**Search of crystals of space group Pmn2_1 for a set value of minimum optical phonon frequency**

Which of 11 crystals of space group Pmn2_1 has a minimum optical phonon frequency of 21 cm⁻¹, within 5 cm⁻¹? To answer this, the minimum optical phonon frequency is calculated for one candidate at a time with PBEsol in the unnamed plane-wave code. Previous calculations give the bulk modulus for each of the candidates. These values are set out in the table that follows.

```
candidate  bulk modulus (GPa)
CaPbH4                     40
NiRuSi2                   213
ScInN2                    141
SrCaH4                     44
IrGeP                     186
TaCrO4                     82
VWC                       306
NiPdSi2                   176
ZnHgSe2                    56
B2PN                      228
LiBiPCl                    30
```

The choice is guided by earlier results for crystals of space group Pmn2_1: within that group, those with a higher bulk modulus mostly show a higher minimum optical phonon frequency.

First, TaCrO4 is calculated, giving a minimum optical phonon frequency of 45 cm⁻¹. This is too high, so the next candidate has a lower bulk modulus: CaPbH4, with 40 GPa. It gives 24 cm⁻¹. The calculation for CaPbH4 gives 24 cm⁻¹, which lies within the tolerance. The search ends here, after two runs.